We search 17 crystals that contain tellurium for a formation energy of −0.5816 eV/atom, within 0.0400 eV/atom. Each candidate needs its own calculation. These use PBE+D3(BJ) in VASP. Earlier calculations give the volume per atom of every candidate. These values are listed below.

```
candidate     structure  volume per atom (Å³)
TiTeS             P-3m1                22.236
Bi4Sb2Te5Se        P3m1                32.040
Bi2Sb4Te9          C2/m                32.192
Mo2TeSe2S            Cm                20.130
ZrTeSe              R3m                27.020
Cd2Hg2TeS3         P3m1                27.769
Hf3TeSe2S3         P31m                23.869
Ga3Sb3Te5Se4         Cm                26.597
ScPTe2S2             C2                26.672
ZrHf3Te4SeS3         Cm                25.791
Ta2Mo2TeSe7        P3m1                21.090
TaWMo2Te8            Pm                24.482
Bi8Te9             R-3m                33.718
Nb2TeSe2S          P3m1                21.639
Hf3Te4             R-3m                26.843
Sn2Te3S            P2/m                28.204
PbBi6Te10          R-3m                33.664
```

The choice is guided by earlier results for crystals that contain tellurium. In those, the volume per atom and the formation energy mostly increase together. A larger volume per atom therefore points to a higher formation energy.

The first candidate is Bi8Te9. Its formation energy comes out as −0.2063 eV/atom. The last result is too high. We therefore try Sn2Te3S, whose volume per atom of 28.204 Å³ is smaller. This gives −0.1871 eV/atom. The value for Sn2Te3S is further from the target than before. The volume per atom alone does not decide the outcome. We keep searching. We are above the target. Next is Hf3TeSe2S3, with a smaller volume per atom of 23.869 Å³. Its result is −1.4200 eV/atom. A straight line through the last two results puts the target at a volume per atom of about 26.817 Å³. Of the remaining candidates, Hf3Te4 comes nearest, with 26.843 Å³. It gives −0.5345 eV/atom. By a straight line through the last two results, we need a volume per atom of about 26.685 Å³. ScPTe2S2 has 26.672 Å³, the nearest value left. Its result is −0.5997 eV/atom. The result is close enough to the target. This crystal is the answer.